Which of 9 crystals of four elements has a longitudinal speed of sound of 6.84 km/s, to within 0.10 km/s? Each candidate is calculated in turn with PET-OMat-S+D3(BJ) in UPET.

The table below gives the known mean atomic mass of every candidate.

| candidate | structure | mean atomic mass (u) |
|---|---|---|
| BeCd5SeS5 | Cm | 67.53 |
| AlGa2In2P5 | R3m | 55.09 |
| Ga4Sb2AsP | I-42m | 78.54 |
| YScInN3 | Cmmm | 48.45 |
| Al4SeC2S | I-4 | 30.37 |
| ZnCdHgSe3 | P3m1 | 102.55 |
| Zr3HfSi4S4 | I4mm | 57.73 |
| Cs4ZrHfBr12 | R-3m | 97.79 |
| Co2SbAsS2 | P2_1 | 63.11 |

Earlier results for crystals of four elements show that those with a higher mean atomic mass mostly have a lower longitudinal speed of sound, which guides the choice of candidate.

The first calculation, for ZnCdHgSe3, gives a longitudinal speed of sound of 3.41 km/s.

Since this lies below the target, the next candidate is Zr3HfSi4S4, with a lower mean atomic mass of 57.73 u. It gives 6.79 km/s.

This is the crystal that matches 6.84 km/s, so the search finishes here.